## Dependence of the minimum direct gap of Ga3AlAs4 (P3m1) on strain along [0001] under uniaxial stress

The strain along [0001] under uniaxial stress is varied until the calculated minimum direct gap of Ga3AlAs4 (P3m1) comes within 0.020 eV of 1.237 eV. All runs use G0W0@PBE in VASP 6.6.1. These calculations used structures relaxed in advance with r2SCAN. No settings other than 0, +1.2, +2.4 and +3.6 % are accessible to calculation.

A first calculation at 0 % gives a value of 1.407 eV. At the limit of the range the value obtained was higher than required. The search therefore moves inward to +1.2 %, for which the calculation gives 1.351 eV. Drawing a straight line through the two latest results gives about +3.6 % for the target. The run is made at +3.6 %, the nearest available setting, and yields 1.097 eV. The straight line through the two most recent points crosses the target at about +2.3 %. A run at +2.4 %, the nearest available setting, gives 1.238 eV. This result lies within the tolerance, and the search ended.